Screening crystals that contain aluminium by maximum zone-centre phonon frequency without LO shift

Among 11 crystals that contain aluminium, we look for one with a maximum zone-centre phonon frequency without LO shift of 735.4 cm⁻¹ ± 20.0 cm⁻¹. Candidates are calculated one by one with SevenNet-0 in SevenNet 0.13.0.

The mean atomic mass of each candidate is known in advance and given below.

| candidate | structure | mean atomic mass (u) |
|---|---|---|
| La3AlO6 | R-3 | 54.0 |
| AlGa2As2P | Pm | 57.9 |
| Al8CuIr2Ru | Cmmm | 63.7 |
| Al3Ga2As4P | R3m | 55.1 |
| Hf2Al3Au3 | Amm2 | 128.6 |
| Al2Co | P-3m1 | 37.6 |
| KHf2AlO6 | P4/mmm | 51.9 |
| La2AlRuO6 | R-3 | 50.2 |
| BaAlGaH2O3 | P-62c | 35.5 |
| AlCuW2O8 | P2 | 48.9 |
| AlInCdO4 | R3m | 45.5 |

The choice follows a trend from earlier results for crystals that contain aluminium: where the mean atomic mass is higher, the maximum zone-centre phonon frequency without LO shift is mostly lower.

1. For Al8CuIr2Ru, the first candidate, the calculated maximum zone-centre phonon frequency without LO shift is 360.4 cm⁻¹.
2. To raise the value, the next choice has a lower mean atomic mass: BaAlGaH2O3, with 35.5 u, giving 1143.9 cm⁻¹.
3. The last two results, joined by a straight line, point to a mean atomic mass of roughly 50.2 u. Among those left, La2AlRuO6 is closest at 50.2 u, and its result is 667.5 cm⁻¹.
4. A straight line through the two latest results reaches the target at a mean atomic mass near 48.1 u. AlCuW2O8 has the closest mean atomic mass of the remaining crystals, 48.9 u, and yields 802.2 cm⁻¹.

The search ends without a match. Based on the results so far and the rule guiding the search, the wanted crystal should have a mean atomic mass between 48.9 u and 50.2 u, but none of the untried candidates falls in that range. The closest result was that of AlCuW2O8, at 802.2 cm⁻¹.